Tuning the minimum direct gap of TiWO5 (Pmn2_1) by biaxial strain in the (001) plane

The aim is the biaxial strain in the (001) plane that brings the minimum direct gap of TiWO5 (Pmn2_1) to 2.13 eV within 0.03 eV. The calculations use PBE in SIESTA 5.4.2. Calculations are available only at -1.6, -0.8, 0, +0.8 and +1.6 %.

Starting at −0.8 %, we obtain 1.67 eV. Since the result falls short of the target and the direction of change is not yet known, a second run follows at +0.8 %, yielding 1.98 eV. A straight line through the two most recent points meets the target near +1.57 %. The run at +1.6 %, the nearest possible setting, yields 2.11 eV. The result meets the target of 2.13 eV within the tolerance, ending the search after three runs.